Take HfSnSe2S2 (P3m1). Which biaxial strain in the (0001) plane gives it a mean nearest-neighbour distance of 2.5976 Å, to within 0.0030 Å? We'll find out by running PET-OMat-S+D3(BJ) in UPET. The choices are -3, -1.5, 0, +1.5 and +3 %. Those are the only settings we can run.

The first run is at -3 %, and it gives 2.5840 Å. Our value is too low. Because stretching a crystal usually moves its atoms apart, the next step is -1.5 %. It gives 2.5966 Å. This one is within the tolerance. So we are finished. It took two runs.